Search among crystals of the Cu3Au type that contain rhodium for a specified linear thermal expansion coefficient at 300 K

Among 12 crystals of the Cu3Au type that contain rhodium, the one with a linear thermal expansion coefficient at 300 K of 11.14 ×10⁻⁶/K, within 0.30 ×10⁻⁶/K, was sought. The linear thermal expansion coefficient at 300 K was calculated for one candidate at a time at the PET-OMAD-S level with UPET 0.3.1.

Values of the bulk modulus are available from earlier calculations for all candidates and are collected in the following table.

```
candidate  bulk modulus (GPa)
HfRh3                     222
Ag3Rh                     146
Pt3Rh                     272
Au3Rh                     188
PdRh3                     267
Al3Rh                     136
NbRh3                     249
CuRh3                     247
VRh3                      267
PtRh3                     299
AgRh3                     231
Rh3Ir                     297
```

Among crystals of the Cu3Au type that contain rhodium, a higher bulk modulus has been found in earlier results to go mostly with a smaller linear thermal expansion coefficient at 300 K, and the selection was guided accordingly.

1. Initially, Ag3Rh was calculated, and its linear thermal expansion coefficient at 300 K was found to be 14.85 ×10⁻⁶/K.
2. The result lay above the target. Accordingly, a candidate with a higher bulk modulus was selected, namely AgRh3 (231 GPa), which gave 11.34 ×10⁻⁶/K.

Agreement within the tolerance was thereby obtained, and the search among the crystals was ended after two runs.